Calculations with PBEsol in Quantum ESPRESSO 7.5 were used to find at which share of Ti replaced by V the lattice parameter c of TiB2 (P6/mmm) came to 3.05 Å, within 0.01 Å. The settings open to the runs were limited to 0, 33.3, 66.7 and 100 %.

The starting point was 33.3 %, where the value came out as 3.12 Å. Since the result was too high and a single run did not show the direction, 100 % was tried next. The value there was 2.98 Å. A linear estimate from the last two runs put the target at about 67 %, so the next run was at 66.7 %, the closest setting available. It gave 3.05 Å. That value was close enough to 3.05 Å, and the search stopped there, having taken three runs.